### A crystal with a chosen minimum direct gap from among crystals that contain zinc

This section follows a search among 9 crystals that contain zinc for a minimum direct gap of 4.1 eV, within 0.1 eV, in which the candidates are calculated one at a time with PBE0+SOC in the unnamed plane-wave code.

The table below gives the volume per atom of every candidate, taken from earlier calculations.

```
candidate           volume per atom (Å³)
Zn3Be2SeS4 (I-4m2)                  18.1
Zn3Cd2SeS4 (I-4m2)                  22.6
HfTiZn2O6 (R3)                      10.8
TiZn2PbO6 (R3)                      11.1
ZrTiZn2O6 (R3)                      10.9
TiZn2SnO6 (R3)                      10.7
Mg2Zn3SeS4 (I-4m2)                  21.6
Zn3Hg2SeS4 (I-4m2)                  22.6
TiZn2GeO6 (R3)                       9.8
```

Earlier results for crystals that contain zinc show that those with a larger volume per atom mostly have a smaller minimum direct gap. This guides the choice among the candidates.

The first candidate is TiZn2SnO6, whose minimum direct gap comes out as 5.5 eV. To bring the result down, a crystal with a larger volume per atom is chosen, namely Zn3Be2SeS4 at 18.1 Å³, and it yields 4.5 eV. A straight line through the last two results puts the target at a volume per atom of about 21.1 Å³. Of the candidates left, Mg2Zn3SeS4 comes nearest, with 21.6 Å³, and it gives 4.1 eV. With this value inside the tolerance, the crystal in question has been found.